The lattice parameter a of Si3Ge3N8 (R-3m) as a function of share of Si replaced by Sn

We want to find the share of Si replaced by Sn at which Si3Ge3N8 (R-3m) has a lattice parameter a of 6.154 Å, to within 0.020 Å. The calculations use PBE in the unnamed code. Keep in mind that the runs are limited to 0, 33.3, 66.7 and 100 %.

A first run at 66.7 % comes out at 6.032 Å. The value is too low, and one run alone does not show the direction, so we add a run at 33.3 %. Result: 5.847 Å.

The last two runs, joined by a straight line, point to roughly 89 %. We take 100 %, the nearest option, which gives 6.162 Å. This is within the tolerance, and no further runs are needed.

The table below lists all the runs described above, in the order they were made.

| share replaced (%) | a (Å) |
|---|---|
| 66.7 | 6.032 |
| 33.3 | 5.847 |
| 100 | 6.162 |